This part of the report searches for the biaxial strain in the (100) plane that gives ZrHf3O8 (P-4m2) an effective electron mass of 1.03 mₑ, within 0.01 mₑ, based on calculations with r2SCAN in VASP. Only the settings -2, -1, 0 and +1 % were available for the runs.

The search begins at 0 %, where the result is 1.07 mₑ. This is too high, and one run alone does not show which way to go, so a second run was made at -2 %, which gives 0.98 mₑ. A straight line through the last two runs reaches the target at about -0.9 %, so the next run was made at the nearest available setting, -1 %, which gives 1.02 mₑ. This meets the target of 1.03 mₑ within the tolerance, which brought the search to an end.